Calculations with PET-OMAD-S in UPET were used to determine the biaxial strain in the (001) plane for which TaNb3VN5 (Cm) reaches a density of 9.65 g/cm³, within 0.03 g/cm³. Calculations are available only at -2, -1, 0, +1 and +2 %, so the answer is limited to these settings.

A first calculation at 0 % yields 9.41 g/cm³. So far the result is too low. Because stretching a crystal usually lowers its density, the search continued with -2 % and obtained 9.67 g/cm³. That is close enough to the target, 9.65 g/cm³, and the search stops here after two runs.